## Finding the biaxial strain in the (001) plane that gives La3Ni2B2N3 (I4/mmm) a chosen density

We want the biaxial strain in the (001) plane that brings the density of La3Ni2B2N3 (I4/mmm) to 7.14 g/cm³, to within 0.02 g/cm³. Calculations with PBEsol in VASP are used to find it. Calculations are available only at the following settings: -2.4, -1.2, 0, +1.2 and +2.4 %.

We start at 0 % and obtain 7.25 g/cm³. The next run uses +1.2 %. It was chosen because the value so far is too high and because stretching a crystal usually lowers its density. The result is 7.15 g/cm³. Since this is close enough to 7.14 g/cm³, within the tolerance, no further runs are needed. The search took two runs in total.